## Worked exercise: searching films that contain nitrogen for a given minimum direct gap

Problem: which of 11 films that contain nitrogen has a minimum direct gap of 2.36 eV, within 0.10 eV? We calculate the minimum direct gap one candidate at a time, with PBEsol in VASP. We already know the mean nearest-neighbour distance for every candidate from earlier calculations. They are collected in the following table.

<table>
<tr><th>candidate</th><th>crystal structure</th><th>film</th><th>mean nearest-neighbour distance (Å)</th></tr>
<tr><td>Al2InB3N6(11-20)</td><td>–</td><td>9 Å, In at the surface</td><td>1.6146</td></tr>
<tr><td>Li2CN2(100)</td><td>I4/mmm</td><td>5.5 Å</td><td>1.5382</td></tr>
<tr><td>ZrSiN2F2(010)</td><td>–</td><td>7 Å, F at the surface</td><td>1.7443</td></tr>
<tr><td>YScIn2N4(11-20)</td><td>R-3m</td><td>6.7 Å</td><td>2.1660</td></tr>
<tr><td>Si2N2O(110)</td><td>Cmc2_1</td><td>14.1 Å</td><td>1.6606</td></tr>
<tr><td>AlGa2N3(11-20)</td><td>P3m1</td><td>7.9 Å</td><td>1.8709</td></tr>
<tr><td>B2AsN(010)</td><td>C2/m</td><td>6.6 Å</td><td>1.6025</td></tr>
<tr><td>MgSiN2(100)</td><td>Pna2_1</td><td>13.2 Å</td><td>1.7913</td></tr>
<tr><td>GaN(001)</td><td>rock salt</td><td>12.7 Å</td><td>2.0948</td></tr>
<tr><td>GaInAsN(11-20)</td><td>P3m1</td><td>7.5 Å</td><td>2.0725</td></tr>
<tr><td>CaCd2C3N6(010)</td><td>C2/m</td><td>10.7 Å</td><td>1.4997</td></tr>
</table>

We can use a trend found in earlier results for films that contain nitrogen. In these crystals, the minimum direct gap is mostly smaller where the mean nearest-neighbour distance is larger. That guides our choice.

Step 1: calculate GaInAsN(11-20). The result is 0.58 eV. The last result lies below the target. We pick MgSiN2(100), since its mean nearest-neighbour distance of 1.7913 Å is smaller. Its result is 2.36 eV. This is within the tolerance. So this crystal is the one we were looking for.